Calculations at the PET-OMat-S level with UPET 0.3.1 were used to find the pressure for which the volume per atom of ZrRu (CsCl type) equals 17.38 Å³ to within 0.04 Å³. The available settings are restricted to 0, 2, 4, 6 and 8 GPa.

The first calculation, performed at 0 GPa, yielded 17.50 Å³. The value obtained so far was too high. Since pressure lowers the volume per atom, the search moved to 2 GPa, which gave 17.31 Å³. No setting was found that meets the tolerance. The results for 0 GPa and 2 GPa, two neighbouring settings, lie on either side of 17.38 Å³. With 17.31 Å³, 2 GPa comes closest. Interpolating linearly between the two results gives an estimate of about 1.3 GPa.